Calculations with MACE-MPA-0 in MACE 0.3.16 determine the strain along [1-100] under uniaxial stress at which the volume per atom of CrN (P6_3/mmc) comes to 8.039 Å³, within 0.007 Å³. The accessible settings are limited to -3, -2, -1 and 0 %.

The search begins at −3 %, giving 7.994 Å³. With the value too low and given that stretching a crystal usually gives it more volume, the next run uses −1 %. It gives 8.083 Å³. A linear estimate from the last two runs puts the target near −2.0 %. The closest setting available is −2 %, which gives 8.038 Å³. The target 8.039 Å³ is met within the tolerance, which ends the search after three runs.